Mean nearest-neighbour distance of Ta2Nb2AsP3 (Cm) as a function of biaxial strain in the (010) plane

This experiment determines, with PBEsol in Quantum ESPRESSO, the biaxial strain in the (010) plane at which Ta2Nb2AsP3 (Cm) has a mean nearest-neighbour distance within 0.002 Å of 2.534 Å. No setting other than -2.4, -1.2, 0, +1.2 and +2.4 % can be used in the runs.

An initial run at 0 % returns 2.524 Å.

At this stage the result is too low, and stretching a crystal usually moves its atoms apart. Setting +1.2 % is therefore run next. It gives 2.533 Å. This is within the tolerance, and the search ends.